# Searching crystals of space group Amm2 that contain sulfur for a target band gap

The question is which of 11 crystals of space group Amm2 that contain sulfur has a band gap of 1.922 eV, within 0.080 eV. I calculated candidates one at a time using r2SCAN in GPAW. I collected the formation energy of the candidates from earlier calculations in this table:

```
candidate     formation energy (eV/atom)
Cs2Y2Hg2SeS5                     −1.5335
ZnCd3TeSe2S                      −0.6713
Cd4SeS3                          −0.7969
Mg2CdHgSeS3                      −1.0630
CsRbCu2S4                        −0.7066
Zr3HfS8                          −1.5951
Cs5KS6                           −1.1436
ZnCd3Se3S                        −0.7651
Ta3CS2                           −0.4826
Zn3CdSeS3                        −0.8832
ZnHg3TeSe2S                      −0.3368
```

In earlier results for crystals of space group Amm2 that contain sulfur, the band gap is mostly smaller when the formation energy is higher. This trend guides the choice. For Zn3CdSeS3, the first one I calculated, the band gap is 1.592 eV. That is too low, so next is a crystal with a lower formation energy: Mg2CdHgSeS3, with −1.0630 eV/atom. It gives 1.622 eV. Below the target, so I went to a lower formation energy. Cs5KS6 (−1.1436 eV/atom) gives 1.881 eV. This crystal fits the target within the tolerance, and I stopped the search after three runs.